Calculations with PBE in VASP 6.6.1 are used to find the pressure at which the volume per atom of Na2LiS3 (Amm2) comes to 19.326 Å³, within 0.100 Å³. The available runs cover 0, 1.5, 3 and 4.5 GPa and nothing in between.

The first run, at 0 GPa, gives 21.119 Å³. The value so far is too high. Since pressure lowers the volume per atom, the next setting to try is 1.5 GPa, which gives 20.128 Å³. A linear estimate based on the last two runs lands at about 2.7 GPa, so the next run uses 3 GPa, the nearest available setting. It gives 19.342 Å³. The value meets the target of 19.326 Å³ within the tolerance. The search is complete after three runs.